Selecting among crystals that contain vanadium by mean nearest-neighbour distance

Task: find which of 10 crystals that contain vanadium has a mean nearest-neighbour distance of 2.426 Å, within 0.020 Å. Mean nearest-neighbour distance is calculated one candidate at a time with PBEsol in GPAW.

The table gives the known mean atomic mass of every candidate.

| candidate | structure | mean atomic mass (u) |
|---|---|---|
| VMnP2 | Pmn2_1 | 42.0 |
| V2Mn3Ga2Co | R3m | 58.1 |
| TiVB2 | Amm2 | 30.1 |
| Ti2NbVSi4 | Pmmm | 44.0 |
| TaVWC3 | P3m1 | 75.3 |
| V2GeSnH2 | Pmm2 | 49.2 |
| VAlRe2 | F-43m | 112.6 |
| VMoB4 | P-6m2 | 31.7 |
| Ta3VC4 | Cmmm | 80.2 |
| V2Cd2O7 | Fd-3m | 39.9 |

The choice is guided by earlier results for crystals that contain vanadium: where the mean atomic mass is higher, the mean nearest-neighbour distance is mostly larger as well. The search starts with VMoB4: mean nearest-neighbour distance is 1.897 Å. The result is below target. Next is Ta3VC4, with a higher mean atomic mass of 80.2 u, giving 2.176 Å. VAlRe2 follows, chosen for its higher mean atomic mass of 112.6 u. Result: 2.631 Å. The results and the guiding rule place the required mean atomic mass between 80.2 u and 112.6 u, for a target of 2.426 Å. No remaining candidate has a mean atomic mass in that range, so the search ends here. The nearest value obtained was 2.631 Å, for VAlRe2.